**Finding a crystal with a set Debye temperature among crystals that contain silicon**

To find the crystal among 10 crystals that contain silicon whose Debye temperature is 488.57 K, within 10.00 K, the candidates were calculated one by one with the unnamed code at the PBEsol level. From earlier calculations, the volume per atom is available for every candidate, as shown in the following table.

| candidate | volume per atom (Å³) |
|---|---|
| Ti4Pt4Si3Ge (P-43m) | 16.773 |
| TiSiGeSnO8 (P1) | 18.748 |
| SiGe11 (P3m1) | 22.528 |
| MnFePdSi (F-43m) | 12.254 |
| Cd2SiGeN4 (I-4) | 12.317 |
| TiNbSi3Ge (C2) | 14.482 |
| W2MoSi6 (C222) | 13.278 |
| TiTa2Si2 (P4/mbm) | 15.157 |
| ThGaSi (I-4m2) | 20.792 |
| Si11Sn (P3m1) | 21.063 |

The choice of candidates was guided by earlier results for crystals that contain silicon, which show that those with a larger volume per atom mostly have a lower Debye temperature.

1. The first calculation was done for TiNbSi3Ge, and the result is 632.28 K.
2. This is too high, so the next candidate should have a larger volume per atom: TiSiGeSnO8, with a volume per atom of 18.748 Å³, which gives 254.24 K.
3. A linear estimate from the last two results places the target near a volume per atom of 16.104 Å³. Among the candidates left, Ti4Pt4Si3Ge is closest at 16.773 Å³, and its result is 360.81 K.
4. From a linear estimate based on the last two results, the target lies at a volume per atom of about 14.405 Å³. I therefore chose TiTa2Si2, the nearest remaining candidate with 15.157 Å³, which gives 486.90 K.

This value is sufficiently close to the target, so this crystal is the one the search was aiming for.